# Hg5TeS4 (I-4m2): adjusting the biaxial strain in the (100) plane to reach a set mean nearest-neighbour distance

Suppose we need Hg5TeS4 (I-4m2) with a mean nearest-neighbour distance of 2.5766 Å, within 0.0010 Å. Which biaxial strain in the (100) plane achieves this? Calculations with LDA in CP2K 2026.2 will tell. Calculations are available only at the following settings: 0, +1, +2 and +3 %.

Starting at 0 %, the calculation yields 2.5604 Å. Physics tells us that stretching a crystal usually moves its atoms apart. With the current value too low, the search moves to +2 %, which gives 2.5761 Å. With this result inside the tolerance, the search ends after two runs.